## Search over biaxial strain in the (001) plane for a target minimum direct gap in HfPbO3 (I4/m)

The aim here is to find the biaxial strain in the (001) plane at which HfPbO3 (I4/m) has a minimum direct gap of 2.33 eV, within 0.01 eV. The minimum direct gap was calculated with PBEsol in VASP 6.6.1. Only the settings 0, +1, +2 and +3 % are accessible in these calculations.

A first run at 0 % gives 2.25 eV. Because the first run was made at an extreme setting and its value came out too low, the search can move in one direction only. With +1 %, the result is 2.29 eV. The linear estimate based on the last two runs is about +2.0 %. At +2 %, the nearest setting available, the result is 2.33 eV. The result falls within the tolerance, which completes the search after three runs.